At which biaxial strain in the (001) plane does the minimum direct gap of SiGe5 (Imm2) come to 1.40 eV, within 0.02 eV? Calculations with mBJ in VASP answer this. Before these calculations, the structures were relaxed with r2SCAN. Calculations can be run only at the following settings: -0.75, 0, +0.75 and +1.5 %.

We start at +1.5 %, which gives 1.08 eV. The starting setting sat at the edge of what is available, and the value it produced is too low. That leaves only settings on one side. Running +0.75 % next gives 1.24 eV. A straight line through the last two runs reaches the target at about 0.00 %. The nearest available setting is 0 %, which gives 1.40 eV. The value falls within the tolerance of the target, which completes the search in three runs.